The target is a maximum atomic spin moment of 4.229 μB ± 0.006 μB for ThMnSe3 (Cmcm). The required share of Se replaced by P is found from HSE06 runs in the unnamed code. Before these calculations, each structure was relaxed with PBEsol. Calculations are available only at 0, 5.56, 8.33 and 16.67 %.

Starting at 0 % gives 4.355 μB. The opening run at an extreme setting came out too high, which leaves settings on one side only. At 5.56 %, the value is 4.306 μB.

Linear estimation puts the target at about 14.3 %. The nearest setting available is 16.67 %, giving 4.228 μB. This meets the target of 4.229 μB within tolerance, ending the search after three runs.